For NiPtRu2 (P2/m), the aim is a lattice parameter c of 4.6153 Å, within 0.0030 Å, and the quantity to be varied is the pressure. The calculations were carried out at the PBE level in GPAW 26.7.0. Calculations are, however, available only at 0, 3, 6 and 12 GPa, so the answer must be drawn from these settings alone.

We begin at 0 GPa, which gives 4.6507 Å. It is known that pressure usually shortens the lattice parameters. As the result obtained so far is too high, the search moves accordingly to 6 GPa, where the value is 4.6162 Å. With the target met to within the tolerance, nothing further is required.